### Biaxial strain in the (001) plane as a handle on the minimum direct gap of ZrHf3O8 (P-42m)

Which biaxial strain in the (001) plane gives ZrHf3O8 (P-42m) a minimum direct gap of 4.22 eV, within 0.01 eV? Calculations with PBEsol in VASP 6.6.1 will tell us. Our options for the calculation are -0.5, 0, +0.5 and +1 %. Any answer has to be one of these.

Starting with -0.5 %, the result is 4.48 eV. Look at where we started: an end of the range, and the value was already too high. Only one direction is left, so we go to 0 %, which gives 4.45 eV. That went the right way but not far enough, so we go on to +1 %, which gives 4.23 eV. Here the result is inside the tolerance, and the search is done after three runs.